**Adjusting biaxial strain in the (0001) plane to reach a given minimum direct gap in BN (P6_3/mmc)**

Task: find the biaxial strain in the (0001) plane at which the minimum direct gap of BN (P6_3/mmc) reaches 3.265 eV, within 0.020 eV. Calculations with LDA in GPAW answer this. The calculations used structures previously relaxed with rev-vdW-DF2. The available settings are limited to -2.4, -1.2, 0, +1.2 and +2.4 %. No other values can be run.

At 0 %, the result is 3.399 eV. The result exceeds the target. A second run at +2.4 %, to find the direction, gives 3.218 eV. The runs at 0 % and +2.4 % bracket the target. At +1.2 %, between them, the result is 3.308 eV. Look at +1.2 % and +2.4 %. No other setting lies between them. The target of 3.265 eV falls between their results. But both results miss the tolerance. So the search ends with +1.2 % as the closest, at 3.308 eV. Drawing a straight line between the two results gives about +1.8 %.